The aim is to find the biaxial strain in the (001) plane that brings the mean nearest-neighbour distance of NaC (I4_1/acd) to 1.943 Å, to within 0.001 Å. Calculations use PBE in VASP 6.6.1. We can run at 0, +0.75, +1.5 and +2.25 % only.

At 0 %, the first result is 1.939 Å. It is known that stretching a crystal usually moves its atoms apart. As the current value is too low, the search moves to +1.5 % and obtains 1.949 Å. A straight line through the last two runs reaches the target at about +0.60 %. The nearest available setting is +0.75 %, which gives 1.944 Å. Since this falls within the tolerance, no further run is needed.